Target: an elastic constant C11 of 333.0 GPa for AlRh (CsCl type), within 2.0 GPa. Setting varied: pressure. Each run is calculated with PBEsol in Quantum ESPRESSO. Runs are available only at the following settings: 0, 1.5, 3 and 6 GPa.

The search starts at 0 GPa, where the result is 314.6 GPa. Only settings on one side of the first run remain, since that run sat at the end of the range and fell below the target. Running 1.5 GPa gives 324.1 GPa. From the last two runs, a linear estimate places the target at about 2.9 GPa. At 3 GPa, the nearest setting available, the result is 333.5 GPa. The result matches the target 333.0 GPa within the tolerance, so no further runs are needed.